Search over strain along [010] under uniaxial stress for a target uniaxial stress in TiNiSi (Pnma)

Our aim was to locate the strain along [010] under uniaxial stress at which TiNiSi (Pnma) has a uniaxial stress of -2.55 GPa, allowing a deviation of 0.60 GPa, and we did this through a series of PBE calculations in VASP 6.6.1. Only the settings -3, -1.5, +1.5 and +3 % were available for runs, and no values between them have been computed.

A first run at -3 % yielded -5.52 GPa. Since more stretching needs more tensile stress, and the value found so far was too low, the search shifted to -1.5 %, where the result was -2.81 GPa. That is close enough to the target of -2.55 GPa, and no further runs were needed.